Crystals that contain nickel selected by their density

Among 12 crystals that contain nickel, we search for one whose density equals 10.904 g/cm³ to within 0.200 g/cm³. Each candidate is calculated in turn with PBEsol in VASP. For every candidate, the mean atomic mass is known in advance and is given in the following table.

| candidate | structure | mean atomic mass (u) |
|---|---|---|
| Al2Ni2Cu3 | R3m | 51.7 |
| Fe2CoNiB4 | Pmc2_1 | 34.1 |
| TiNi3 | P6_3/mmc | 56.0 |
| Ni2CuTe4 | spinel | 98.8 |
| LaNi2 | P6/mmm | 85.4 |
| InNi3PdBi | P3m1 | 101.0 |
| Al3NiCuPt | P3m1 | 66.4 |
| Ni4Mo | I4/m | 66.1 |
| FeCoNiPt | Imm2 | 92.1 |
| Ca2CdNiO6 | P4/mmm | 34.7 |
| In4Ni3Cu2Ag2Pd5 | Cm | 94.4 |
| TiTlNi | P-62m | 103.6 |

Earlier results for crystals that contain nickel show that those with a higher mean atomic mass mostly have a higher density. This trend guides the choice among the candidates.

The search starts with Al3NiCuPt, whose density is found to be 8.479 g/cm³. This is too low, so a crystal with a higher mean atomic mass is chosen next: In4Ni3Cu2Ag2Pd5, with a mean atomic mass of 94.4 u. It gives 10.538 g/cm³. From a linear estimate based on the last two results, the target should lie at a mean atomic mass near 99.4 u. The nearest remaining candidate, Ni2CuTe4 at 98.8 u, gives 7.520 g/cm³. Against the guiding tendency, Ni2CuTe4 ends up further from the target, a reminder that the mean atomic mass is not all that counts. We carry on. Since the value is too low, we move to a crystal with a higher mean atomic mass, namely TiTlNi at 103.6 u. Its result is 10.817 g/cm³. That crystal meets the target within the tolerance, so the search concludes here, having taken four runs.